## The formation energy across crystals that contain tellurium and the search for a target value

We ask which of 13 crystals that contain tellurium has a formation energy of −1.255 eV/atom, within 0.030 eV/atom, and calculate the formation energy one candidate at a time with LDA in VASP.

The table lists the mean atomic mass of each candidate, which is already known.

\begin{tabular}{lrr}
\hline
candidate & structure & mean atomic mass (u) \\
\hline
Mg3TeS2 & P3m1 & 44.1 \\
WMoTe2Se2 & P3m1 & 115.5 \\
Mg2GaAgTe4 & I-42m & 92.1 \\
PbBi2Te4 & I-4m2 & 162.2 \\
Zn5HgTe6 & P3m1 & 107.8 \\
CdHg4Te5 & Imm2 & 155.3 \\
Cd4SnTe2S3 & I4mm & 92.0 \\
GaGe2SbTe5 & P3m1 & 108.3 \\
TiTeS & P6\_3mc & 69.2 \\
TiSnTe2S2 & Pm & 81.0 \\
ZnCd3Te3Se & R3m & 108.0 \\
Ga4Te3S3 & Immm & 75.8 \\
In2CuAsTe2 & I-4m2 & 103.9 \\
\hline
\end{tabular}

The search draws on earlier results for crystals that contain tellurium, in which the formation energy is mostly higher where the mean atomic mass is higher.

The first candidate is TiSnTe2S2, and its formation energy comes out as −0.658 eV/atom. Since the value lies above the target, we choose a lower mean atomic mass and calculate Mg3TeS2 (44.1 u), which gives −1.235 eV/atom. That matches the target of −1.255 eV/atom, and the search stops after two runs.